At what biaxial strain in the (0001) plane does the maximum zone-centre phonon frequency without LO shift of Si (P6_3/mmc) reach 489.81 cm⁻¹, to within 1.00 cm⁻¹? We answer this with calculations using PBEsol in Quantum ESPRESSO. The setting cannot be varied freely here, because results can be obtained at 0, +1.5, +3 and +4.5 % and at no other values.

The first run, at +4.5 %, gives 483.33 cm⁻¹. The value from the first run, made at an extreme setting, is too low. Because no setting lies further out on that side, the search must turn toward the others, and the next run, with +3 %, gives 489.62 cm⁻¹. The result is within the tolerance of the target, so we stop here, having made two runs.